Target interlayer binding energy in sheets that contain antimony: a candidate search

An interlayer binding energy of 0.4296 J/m², with a tolerance of 0.0080 J/m², is to be found among 10 sheets that contain antimony. Each candidate is calculated separately with PBE+D3(BJ) in VASP. For each candidate, layer spacing is already known from earlier calculations and is listed here:

```
candidate                           form  layer spacing (Å)
BiSbSe3          turned 180°, Se over Se            10.5038
ScSbTeSe2        turned 180°, Te over Se            10.3897
Sb2Se3              parallel, Se over Sb             9.7181
Sb2TeSeS         turned 180°, Te over Sb             9.6687
ScSbTe3          turned 180°, Te over Sb            10.1774
GaSbTeSe2        turned 180°, Se over Se             9.5312
Sb2TeSe2            parallel, Se over Se             9.6124
NbSbC2           turned 180°, Sb over Nb             6.1044
InSbTe2Se           parallel, Te over Te            10.6010
InSbTe3    parallel, Te over a deeper Te             9.7980
```

Among sheets that contain antimony, interlayer binding energy mostly falls as layer spacing rises according to earlier results. This trend was used to pick the next candidate.

For Sb2TeSeS, taken as the first candidate, 0.3834 J/m² is obtained. Too low a value is obtained, so the search moves to a smaller layer spacing. GaSbTeSe2, at 9.5312 Å, gives 0.4410 J/m². The value is too high. A candidate with a larger layer spacing, Sb2TeSe2 at 9.6124 Å, was calculated next and yields 0.4281 J/m². This crystal meets the tolerance and is the one that was looked for.